To find, among 13 crystals that contain tin, the one with an effective hole mass of 1.7 mₑ, within 0.1 mₑ, I calculated the candidates one by one using r2SCAN in GPAW 26.7.0.

Earlier calculations give the band gap for every candidate, and I have collected these in the following table.

| candidate | band gap (eV) |
|---|---|
| SiSn (zinc blende) | 0.779 |
| Cs2SnPbBr2Cl4 (I4/mmm) | 1.301 |
| Zr2SiSnO8 (Imm2) | 3.133 |
| Si4SnC5 (Imm2) | 1.234 |
| LiAlSn (half-Heusler) | 0.355 |
| SiSn3O8 (C2/m) | 2.153 |
| KSnSb (P6_3mc) | 0.574 |
| CsSnI2Br (Pmmm) | 1.813 |
| SiGe2SnO8 (Imm2) | 2.566 |
| Si2Ge3Sn (Cc) | 0.651 |
| SnCO4 (P321) | 1.524 |
| GeSn6C5 (P31m) | 0.423 |
| TiSn3Se4S4 (Cm) | 0.380 |

Among crystals that contain tin, a larger band gap has mostly gone with a larger effective hole mass in earlier results, which helped decide which candidate to try.

I started with SnCO4, whose effective hole mass came out at 0.7 mₑ. Being too low, the result pointed to a crystal with a larger band gap. That was SiGe2SnO8, at 2.566 eV, with a result of 1.4 mₑ. The last two results, joined by a straight line, point to a band gap of about 3.013 eV. Among the remaining crystals Zr2SiSnO8 is closest, with 3.133 eV, and it gave 1.7 mₑ. This is therefore the crystal the search was meant to find, reached after three runs.